The task was to identify, among 13 crystals of space group I4/mmm, a crystal with an effective hole mass of 0.76 mₑ ± 0.03 mₑ. I calculated candidates one by one using PBEsol in SIESTA. The band gap of each candidate is known from earlier calculations and is listed below.

```
candidate  band gap (eV)
K2PbF4               3.5
Li2CN2               3.8
Ca2ZnN2              0.6
K2Na3I5              3.7
Pb5Te4S              0.4
Na4LiBr5             4.2
Ca2PbO4              1.1
Ca2SnO4              2.6
K5Ca2P3              0.6
Li2AgF3              0.9
K2SnF4               2.3
K5Sr2P3              0.5
Na4LiH5              3.5
```

To choose among the candidates, I rely on earlier results for crystals of space group I4/mmm, which show that those with a larger band gap mostly have a larger effective hole mass.

Starting candidate: Pb5Te4S, result 0.11 mₑ. The result is below the target. Next came Ca2SnO4, with a larger band gap of 2.6 eV, which gave 1.26 mₑ. The result is above the target. Next came Ca2ZnN2, with a smaller band gap of 0.6 eV, which gave 0.75 mₑ. This is the crystal the search was meant to find, and no further candidates need checking.